# Finding the share of Cu replaced by Al that gives Cu (fcc) a target Young's modulus

The Young's modulus of Cu (fcc) depends on the share of Cu replaced by Al, and PBEsol runs in VASP are used to find where it reaches 93.3 GPa, within 3.0 GPa. The set of permitted settings is limited to 0, 25, 75 and 100 %.

The search starts at 75 %, where the result is 105.9 GPa.
This is too high, and one run does not show which way to go. A second run at 25 % gives 142.6 GPa.
The linear estimate from the last two runs is about 92 %. The run at 100 %, the closest available setting, gives 93.5 GPa.
The target of 93.3 GPa is met within the tolerance after three runs.

Each run mentioned so far is listed below, ordered by the time it was made.

```
share replaced (%)  Young's modulus (GPa)
75                                  105.9
25                                  142.6
100                                  93.5
```